Finding the biaxial strain in the (001) plane at which BaPtGe (P2_13) reaches a target volume per atom

Which biaxial strain in the (001) plane gives BaPtGe (P2_13) a volume per atom of 24.9 Å³, allowing 0.1 Å³? The answer comes from calculations with PBEsol, run in VASP 6.6.1. Runs can only be done at -3, -2, -1 and 0 %. Nothing in between is available.

A first run at -1 % gives a value of 25.2 Å³.

The value so far is too high. Since stretching a crystal usually gives it more volume, the next run moves to -2 %, which gives 25.1 Å³.

Not far enough yet, so the search moves on to -3 %, which gives 24.9 Å³.

The target of 24.9 Å³ is met within the tolerance, and the search finishes after three runs.